The task is to find, among 13 crystals with the half-Heusler structure, a crystal with a lattice parameter a of 6.5588 Å give or take 0.0400 Å. We work through the candidates one by one, using PBEsol in the unnamed code. For every candidate, the mean atomic mass is known in advance and listed below.

```
candidate  mean atomic mass (u)
TaNiSi                     89.2
MnPtSb                    123.9
HoNiSb                    115.1
LuPtSb                    163.9
TbNiSb                    113.1
VRuSi                      60.0
NiSnC                      63.1
CuAgSn                     96.7
TiNiSb                     76.1
GdPtSb                    158.0
NbNiSi                     59.9
LiInSn                     80.2
DyPtBi                    188.9
```

Earlier results for crystals with the half-Heusler structure show that those with a higher mean atomic mass mostly have a larger lattice parameter a as well. We use this to guide the choice among the candidates.

The search opens with TiNiSb, whose calculated lattice parameter a is 5.8717 Å. The result is below the target. We therefore move to a higher mean atomic mass and try GdPtSb (158.0 u), which gives 6.5701 Å. This crystal matches the target of 6.5588 Å, so the search ends after two runs.